Tuning the strain normal to the plane of TiGeO4 (Cmmm) by biaxial strain in the (100) plane

This section searches for the biaxial strain in the (100) plane that brings the strain normal to the plane of TiGeO4 (Cmmm) to 0.56 %, within 0.08 %. All runs use PBE+U in SIESTA. Only the settings -2, -1, +1 and +2 % are open to us for calculations.

The search starts at +1 %, where the result is -0.39 %.
The current value is too low, and a crystal that is stretched in a plane usually gets thinner across it. The next setting is therefore -2 %. It returns 0.80 %.
A linear estimate from the last two points puts the target at about -1.4 %. The closest setting available is -1 %, and it yields 0.39 %.
The target of 0.56 % lies between the results for -2 % and -1 %, two neighbouring settings, but neither result falls within the tolerance. The closest is -1 %, with 0.39 %. A straight line between the two results reaches the target at about -1.4 %.